The target is a bulk modulus of 15.95 GPa for Se (P3_221), with a tolerance of 0.40 GPa. We vary the share of Se replaced by S and calculate each setting with PET-OMat-S+D3(BJ) in UPET 0.3.1. The choice is limited to 0, 33.3, 66.7, 83.3 and 100 %. Runs at other settings are not possible.

Our starting point is 66.7 %, which gives 18.02 GPa.

Too high so far. We need a second point to see the trend, and a run at 83.3 % gives 16.17 GPa.

With this result inside the tolerance, the search is complete. It took two runs in total.